Finding a desired elastic constant C44 among crystals of space group R32

We search 11 crystals of space group R32 for an elastic constant C44 of 109.7 GPa. The tolerance is 7.0 GPa. Candidates are calculated one after the other with PET-OMAD-S in UPET 0.3.1.

Earlier calculations provide the following values of volume per atom.

```
candidate,volume per atom (Å³)
Zr3Mo3Si2,16.554
Ta3Al2W3,16.082
VW2N3,9.552
Ni3Se2,14.492
TaNb2N3,10.660
Au5Sb,18.091
Al2Ru3Mo3,14.306
TaV2N3,9.204
AlInS3,19.467
Ta3Nb3Pb2,18.688
GaInS3,19.957
```

The choice follows a trend from earlier results for crystals of space group R32: where the volume per atom is larger, the elastic constant C44 is mostly lower.

First, AlInS3: the elastic constant C44 is 31.0 GPa.

Since the value is too low, we try Ni3Se2. Its volume per atom of 14.492 Å³ is smaller. The result is 48.2 GPa.

Below the target, the search moves to a smaller volume per atom and takes TaNb2N3 (10.660 Å³). This gives 189.1 GPa.

Too high, so a crystal with a larger volume per atom is tried: Al2Ru3Mo3, at 14.306 Å³, which gives 112.6 GPa.

It meets the target within the tolerance. The search ends after four runs.